Among 9 bismuth-doped crystals, a crystal with a substitution energy of 4.8 eV (tolerance 0.2 eV) is sought. Candidates are calculated one after the other with PBEsol using the unnamed code. Values of the change in volume per atom are available for all candidates from earlier calculations. They are set out in the following table.

```
candidate    crystal structure                      defect  change in volume (%)
TaW5Mo2                     Pm  Bi-doped, cell of 32 atoms                  1.34
W2MoSi6                   C2/m  Bi-doped, cell of 45 atoms                  2.21
Si3GeC2                 Cmc2_1  Bi-doped, cell of 24 atoms                  2.03
CdSnSb2                    R3m  Bi-doped, cell of 28 atoms                  0.88
ZnS                        R3m  Bi-doped, cell of 30 atoms                  3.52
MgO2                      Pa-3  Bi-doped, cell of 48 atoms                  3.86
HfTi2VO8                  Cmm2  Bi-doped, cell of 24 atoms                 10.35
Cs4CdAsP                   R3m  Bi-doped, cell of 28 atoms                 -0.31
Al2Ga4SbAs5                 Pm  Bi-doped, cell of 48 atoms                  0.56
```

In earlier results for bismuth-doped crystals, the change in volume per atom and the substitution energy mostly rise together: a larger change in volume per atom is accompanied by a higher substitution energy. The choice of candidates follows this trend.

A first calculation is made for Bi-doped W2MoSi6, giving 4.2 eV.

Since the result is too low, a larger change in volume per atom is required. The candidate Bi-doped ZnS (3.52 %) gives 3.0 eV.

Contrary to the rule of thumb, the result for Bi-doped ZnS moved away from the target. The change in volume per atom is therefore not a sufficient guide, and the search is continued. As the value lies below the target, Bi-doped MgO2 is selected, having a larger change in volume per atom of 3.86 %. It gives 4.8 eV.

This crystal is accordingly taken as the one that was looked for, and no further crystals are examined.